# Locating a target lattice parameter a among crystals with the zinc-blende structure that contain germanium

One candidate at a time, the lattice parameter a of 8 crystals with the zinc-blende structure that contain germanium is calculated with r2SCAN+rVV10 in VASP 6.6.1 until one lies within 0.03 Å of 5.55 Å.

For every candidate, the known mean atomic mass is given in the following table.

| candidate | mean atomic mass (u) |
|---|---|
| GeTe | 100 |
| GePb | 140 |
| SiGe | 50 |
| GeS | 52 |
| GeC | 42 |
| GeSn | 96 |
| TaGe | 127 |
| TiGe | 60 |

In earlier results for crystals with the zinc-blende structure that contain germanium, the lattice parameter a is mostly larger where the mean atomic mass is higher. This is used to choose the next candidate. The first candidate is GeSn, with a lattice parameter a of 6.10 Å. Since the result is above the target, the next candidate has a lower mean atomic mass. The choice is TiGe (60 u), which gives 5.80 Å. The value lies above the target, so the search turns to a lower mean atomic mass and takes SiGe, at 50 u. This gives 5.53 Å. That value lies close enough to 5.55 Å, and this crystal ends the search after three runs.